**A target effective electron mass among crystals that contain scandium**

Among 14 crystals that contain scandium, a crystal with an effective electron mass of 0.78 mₑ within 0.07 mₑ is sought. The effective electron mass is calculated for one candidate at a time, with r2SCAN in the unnamed plane-wave code. Values of band gap from earlier calculations are available for all candidates. They are given below.

```
candidate,band gap (eV)
YSc3InN5 (Imm2),0.976
LiScO2 (R-3m),4.345
La2LuScO6 (P3m1),3.986
LaScAl2O6 (P-3m1),4.003
Li2ScInO4 (I-4m2),3.658
Sc3InN4 (R-3m),1.041
Sc2TaNbO8 (P2),4.185
ScZnAlO4 (Imma),4.045
Y5Sc3In4N12 (I-4m2),0.886
YSc2In2N5 (Immm),1.504
Sc2Sn2O7 (C2/m),3.537
Sc2InCu3O6 (C2/m),2.103
ScGaCu2O4 (P-3m1),1.393
Mg2ScTaO6 (P4/mmm),1.840
```

For crystals that contain scandium, earlier results indicate that the effective electron mass is mostly larger where the band gap is larger. Candidates are chosen accordingly. For YSc3InN5, the first candidate, an effective electron mass of 0.34 mₑ is obtained. A larger band gap is sought because the last value is too low. The candidate Mg2ScTaO6 (1.840 eV) is taken and gives 0.34 mₑ. As the last value lies below the target, Sc2InCu3O6, with a larger band gap of 2.103 eV, follows. It yields 0.75 mₑ. The target of 0.78 mₑ is met, so this is the crystal that was looked for.